We want to find, among 9 crystals that contain bromine, a crystal whose minimum direct gap is 4.6 eV, allowing 0.2 eV. The minimum direct gap is calculated for one candidate after another with rev-vdW-DF2 in CP2K.

Earlier calculations give the formation energy of each candidate, as listed below.

```
candidate      structure  formation energy (eV/atom)
Cs2BaSnBr2Cl4     I4/mmm                       −1.96
Cs2SnPbBr2Cl4     I4/mmm                       −1.61
Cs2Ca2BrCl5         Cmmm                       −2.48
CsRbPdBr5Cl         Imm2                       −1.32
Cs2CdSnBr2Cl4     I4/mmm                       −1.61
NaBr           rock salt                       −1.77
Cs3RbBr4           Im-3m                       −2.09
K2Ca2BrCl5          Cmmm                       −2.37
Cs2GeSnBr2Cl4     I4/mmm                       −1.54
```

In earlier results for crystals that contain bromine, the formation energy and the minimum direct gap mostly move in opposite directions: a higher formation energy tends to come with a smaller minimum direct gap. This informs which candidate we take.

The first candidate is Cs2BaSnBr2Cl4, and its minimum direct gap comes out as 3.3 eV. That is too low, so we turn to a crystal with a lower formation energy: K2Ca2BrCl5, whose formation energy is −2.37 eV/atom. It gives 4.3 eV. Too low. The next candidate, Cs2Ca2BrCl5, has a lower formation energy of −2.48 eV/atom and gives 5.0 eV. The search closes here without finding the crystal. From what we have computed, and from the rule that steered us, its formation energy ought to lie between −2.48 eV/atom and −2.37 eV/atom. There is, however, no remaining candidate in that range. Of everything tried, K2Ca2BrCl5 came closest, with 4.3 eV.